### A wanted formation energy among crystals that contain selenium: search notes

I look among 10 crystals that contain selenium for one with a formation energy of -1.097 eV/atom, to within 0.030 eV/atom. Each candidate is calculated in turn with r2SCAN in GPAW. The candidates with their known mean atomic mass:

```
candidate,mean atomic mass (u)
Cd4Hg2Se3S3 (P3m1),98.66
TaNbSe5 (P2/m),95.53
Ge6Sn2TeSe7 (Pm),84.60
Mg3Te2Se (C2/m),67.85
Cd4HgTe2Se3 (Cm),114.23
Zr3HfSe4S4 (C2),74.69
Zn4TeSe2S (P-42m),72.39
Cu2HgPbSeS3 (Cm),88.75
MnCdSe2 (Cm),81.32
ZnSnTeSe (Pm),97.67
```

I go by a trend from earlier results for crystals that contain selenium: the ones with a higher mean atomic mass mostly also have a higher formation energy. I start with Cu2HgPbSeS3: -0.309 eV/atom. The result is too high. Next is Mg3Te2Se, with a mean atomic mass of 67.85 u, which is lower. It gives -1.117 eV/atom. It matches -1.097 eV/atom within the tolerance, so this is the crystal I wanted.